# Finding the biaxial strain in the (11-20) plane that gives MgZn2CdO4 (R3m) a chosen minimum direct gap

At which biaxial strain in the (11-20) plane does the minimum direct gap of MgZn2CdO4 (R3m) reach 0.472 eV, within 0.006 eV? Calculations with PBEsol in VASP answer this. Only a discrete set of settings can be examined here, namely 0, +0.75, +1.5 and +2.25 %.

Starting at +2.25 %, we find 0.385 eV. Because the opening run used a setting at the end of the range and fell short, every remaining candidate lies on a single side of it. We take +1.5 % next and obtain 0.423 eV.

By a linear estimate from the two latest runs the target lies at about +0.53 %, so the next run is made at +0.75 %, the nearest setting available. It gives 0.455 eV. Drawing a straight line through the last two results, we expect the target at about +0.35 %. The closest setting we can use is 0 %. It gives 0.483 eV. Neither 0 % nor +0.75 % gives a result within the tolerance, although the target of 0.472 eV lies between them and they are neighbours among the available settings. Of the two, 0 % is closer, at 0.483 eV. Drawing a straight line between the two results, one reaches the target at about +0.29 %.